## Finding a wanted minimum optical phonon frequency within crystals of space group R3

Among 9 crystals of space group R3, one with a minimum optical phonon frequency of 81.1 cm⁻¹, within 4.0 cm⁻¹, was sought. Candidates were calculated one after another with LDA in the unnamed plane-wave code.

The table below records the bulk modulus of each candidate, taken from earlier calculations.

| candidate | bulk modulus (GPa) |
|---|---|
| NaLiTaNbO6 | 123 |
| ScAlGa2Se6 | 79 |
| Si11Sn | 90 |
| ScAlGa2O6 | 228 |
| YAl3O6 | 210 |
| KNaTaNbO6 | 139 |
| ScAlGa2S6 | 98 |
| Si11Ge | 95 |
| NaTaNbCuO6 | 199 |

Earlier data on crystals of space group R3 linked a higher bulk modulus with a higher minimum optical phonon frequency in most cases. This relation, limited to crystals of space group R3, directed the search.

For YAl3O6, the first candidate, the result was 166.2 cm⁻¹. Too high. A lower bulk modulus was sought, and ScAlGa2S6, at 98 GPa, gave 92.3 cm⁻¹. From the last two points, a straight line gave about 81 GPa for the bulk modulus at the target. ScAlGa2Se6, with 79 GPa, was nearest among those left and gave 72.5 cm⁻¹. A straight line through the last two results put the target at a bulk modulus of about 87 GPa. Of the remaining candidates, Si11Sn came nearest (90 GPa) and gave 78.4 cm⁻¹. The match was found here, after four runs.